I searched for the pressure at which the calculated lattice thermal conductivity at 300 K of BaSe (rock salt) equals 16 W/(m K) within 1 W/(m K). All runs used PBEsol in GPAW 26.7.0. I could run the calculations only at the following settings: 0, 2, 4 and 8 GPa.

I began at 0 GPa, which gave 8 W/(m K). Since the first result, taken at the outermost setting, was too low, only one direction was left to explore. The next run used 2 GPa and returned 11 W/(m K). From a straight line through the previous two runs, I estimated about 5.3 GPa. The nearest setting available was 4 GPa, where the value came out as 13 W/(m K). According to a linear estimate, the target lies at about 7.0 GPa. The run at 8 GPa, as close to this as the settings allow, gave 16 W/(m K). This falls within the tolerance, and the search was complete.